We want to find the biaxial strain in the (010) plane at which AlIn3Sb4 (Cm) has a volume per atom of 34.100 Å³, give or take 0.070 Å³. The runs use PBEsol in VASP. You can choose from 0, +1, +2 and +3 %. Other settings cannot be run.

At 0 %, the first calculation comes out at 33.202 Å³. The result so far is too low. Since stretching a crystal usually gives it more volume, the next run moves to +2 %, which gives 34.103 Å³. So +2 % is the setting we were looking for, with a value of 34.103 Å³, found in two runs. Interpolated between runs, the setting for exactly 34.100 Å³ comes to about +1.99 %.